Calculations with Quantum ESPRESSO 7.5 at the PBE level were used to find the biaxial strain in its plane for which the film height of GaS (single layer) lies within 0.01 Å of 4.67 Å. Only a fixed set of settings could be run, namely -1.2, 0, +1.2 and +2.4 %.

The first run, at 0 %, gave 4.63 Å. The result lay below the target, and with only one run the direction was unclear. A run at +1.2 % gave 4.59 Å.

A linear estimate from the last two results puts the target near −1.2 %. I used the closest available setting, −1.2 %, which gave 4.67 Å. The result meets the target of 4.67 Å within the tolerance, which ended the search after three runs.